Among 11 point defects in crystals that contain zinc, I searched for the one whose substitution energy is 1.854 eV, with a tolerance of 0.100 eV. I calculated the substitution energy for each candidate in turn using PBEsol in Quantum ESPRESSO 7.5. From earlier calculations, I already knew the change in volume per atom of each candidate. These values are listed here:

| candidate | crystal structure | defect | change in volume (%) |
|---|---|---|---|
| MgZn2O3 | P3m1 | Al-doped, cell of 36 atoms | 0.089 |
| Zn2Cd4Se3S3 | P3m1 | I-doped, cell of 36 atoms | 3.267 |
| MgZn2 | cubic Laves | Hf-doped, cell of 24 atoms | -0.093 |
| ZnGeN2 | R3m | C-doped, −0.8% biaxial strain in the (0001) plane, cell of 28 atoms | 0.519 |
| Zn4Cd2SeS5 | P3m1 | Cu-doped, cell of 36 atoms | -2.147 |
| MgZn3O4 | P3m1 | Cl-doped, cell of 32 atoms | 4.351 |
| ZnHgS2 | P3m1 | Cd-doped, cell of 36 atoms | -0.122 |
| Zn2Cd4Se5S | P3m1 | Au-doped, cell of 36 atoms | 0.382 |
| HfZnCu2S4 | I-4 | Ag-doped, cell of 32 atoms | 1.614 |
| MgZnO2 | R-3m | Ga-doped, cell of 28 atoms | 1.792 |
| ZnSnO3 | R-3 | Ga-doped, cell of 40 atoms | 0.422 |

I chose the next candidate based on earlier results for point defects in crystals that contain zinc, where a larger change in volume per atom usually comes with a higher substitution energy.

I began the search with Hf-doped MgZn2 and obtained -0.299 eV. Since the result was below the target, I moved to a larger change in volume per atom and tried Ag-doped HfZnCu2S4 (1.614 %), which gave 0.365 eV. Because the result was too low, I looked for a larger change in volume per atom and chose I-doped Zn2Cd4Se3S3 at 3.267 %. I got 1.269 eV. A linear estimate from the last two results pointed to a change in volume per atom of about 4.337 %. I picked Cl-doped MgZn3O4, with 4.351 %, as the closest remaining crystal and obtained 2.534 eV. In the end, the search gave no crystal in the range I needed. My results and the search rule placed the wanted change in volume per atom between 3.267 % and 4.351 %, and none of the candidates still open to me has a value there. The nearest result I obtained belongs to I-doped Zn2Cd4Se3S3, with 1.269 eV.